The question is which of 11 indium-doped crystals has a substitution energy of 6.151 eV, within 0.200 eV. The substitution energy is calculated with PBEsol in VASP, one candidate at a time.

Previous calculations provide the distance to the site's neighbours for all candidates, as follows:

| candidate | crystal structure | defect | mean distance to neighbours (Å) |
|---|---|---|---|
| HgSiN2 | R3m | In-doped, cell of 28 atoms | 2.04 |
| Si3Ge3N8 | R-3m | In-doped, cell of 28 atoms | 2.12 |
| Cd3TeSeS | P3m1 | In-doped, cell of 36 atoms | 2.70 |
| NaSn2BiO6 | R3 | In-doped, cell of 30 atoms | 2.18 |
| Fe3Sn | Fm-3m | In-doped, cell of 32 atoms | 2.57 |
| Li2Mg2BiAs | P-4m2 | In-doped, cell of 24 atoms | 3.10 |
| ZnAl2 | P-3m1 | In-doped, cell of 24 atoms | 2.90 |
| WSiC2 | P3m1 | In-doped, cell of 32 atoms | 2.22 |
| Ag2SnPbSe4 | I-4 | In-doped, cell of 32 atoms | 2.61 |
| SnSb | rock salt | In-doped, cell of 32 atoms | 3.06 |
| ZnCdSiO4 | I2_12_12_1 | In-doped, cell of 28 atoms | 2.05 |

For indium-doped crystals, earlier results show a lower substitution energy mostly in those with a larger distance to the site's neighbours. The search follows this. First candidate: In-doped ZnCdSiO4, giving 6.861 eV. That is too high, so the next candidate has a larger distance to the site's neighbours: In-doped NaSn2BiO6, at 2.18 Å. It gives 1.472 eV. Since the value is too low, the next choice is In-doped Si3Ge3N8, whose distance to the site's neighbours is smaller at 2.12 Å. The result is 6.086 eV. That meets the target of 6.151 eV, and the search stops after three runs.